## Searching crystals of three elements for a target maximum zone-centre phonon frequency without LO shift

The question is which of 10 crystals of three elements reaches a maximum zone-centre phonon frequency without LO shift of 248.87 cm⁻¹, with a tolerance of 20.00 cm⁻¹. vdW-DF-cx calculations in SIESTA test one candidate at a time.

The table lists the volume per atom for each candidate, taken from earlier calculations.

| candidate | structure | volume per atom (Å³) |
|---|---|---|
| HfW3C2 | P6_3/mmc | 13.296 |
| HfTa3C4 | Pm-3m | 11.307 |
| NaBiS2 | R-3m | 24.165 |
| LiTlGe | half-Heusler | 22.973 |
| GaSnTe2 | P4/mmm | 29.369 |
| HfTiN2 | P4/mmm | 10.604 |
| LaAuO3 | cubic perovskite | 14.147 |
| Sc2H3Br3 | R32 | 15.963 |
| MgZnO2 | P4/mmm | 9.767 |
| NaCrS2 | R-3m | 17.676 |

Within crystals of three elements, volume per atom and maximum zone-centre phonon frequency without LO shift mostly move in opposite directions in earlier results, with a larger volume per atom giving a lower maximum zone-centre phonon frequency without LO shift. This guides which candidate comes next.

First up is Sc2H3Br3, with a result of 1483.71 cm⁻¹. Since the value is too high, GaSnTe2 follows, with its larger volume per atom of 29.369 Å³. The result is 101.97 cm⁻¹. That lies below the target. Choosing a smaller volume per atom leads to NaBiS2, at 24.165 Å³, which gives 252.55 cm⁻¹. It is therefore the crystal that was sought, and no further candidates need checking.